# Determination of the pressure at which CuBiH4 (Cmmm) attains a target volume per atom

For CuBiH4 (Cmmm), the pressure giving a volume per atom of 10.95 Å³, with a tolerance of 0.07 Å³, was searched for. The calculations were carried out at the optB88-vdW level using SIESTA 5.4.2. No runs can be carried out except at 0, 2, 4 and 8 GPa.

The starting point was 0 GPa, for which 11.53 Å³ was found. So far the result is too high. It is known that pressure lowers the volume per atom. Accordingly, 4 GPa is chosen as the next setting, and 10.79 Å³ is obtained.

The target falls between the values obtained at 0 GPa and 4 GPa. An intermediate run at 2 GPa gave 11.13 Å³. No setting reaches the target within the tolerance. The target of 10.95 Å³ lies between the results for the neighbouring settings 2 GPa and 4 GPa, but neither result is close enough. The closest is obtained with 4 GPa, at 10.79 Å³. A straight line between the two results reaches the target at about 3.1 GPa.